### Finding a wanted effective hole mass among crystals that contain chlorine

Which of 8 crystals that contain chlorine has an effective hole mass of 1.652 mₑ, within 0.050 mₑ? To answer this, the effective hole mass is computed with PBEsol+D3, using SIESTA, for one candidate at a time. Values of the minimum direct gap for the candidates are known from earlier calculations and are collected below.

| candidate | minimum direct gap (eV) |
|---|---|
| NaClO3 (P2_1/m) | 4.749 |
| NaCl (rock salt) | 5.157 |
| CsPb2Cl5 (I4/mcm) | 3.872 |
| Rb4HCl3 (P4/mmm) | 3.528 |
| AgBiPCl (R3m) | 1.290 |
| Ca2ZnCl2O2 (I4/mmm) | 3.309 |
| Ca2AsCl (R-3m) | 1.606 |
| Na3BrCl2 (P-3m1) | 4.344 |

Earlier results for crystals that contain chlorine show that those with a larger minimum direct gap mostly have a larger effective hole mass. This guides the choice of candidates. For the first candidate, AgBiPCl, the calculated effective hole mass is 0.422 mₑ. This is too low, so the next candidate should have a larger minimum direct gap: CsPb2Cl5, with 3.872 eV. It gives 1.652 mₑ. That result is within the tolerance, so this is the crystal that was sought.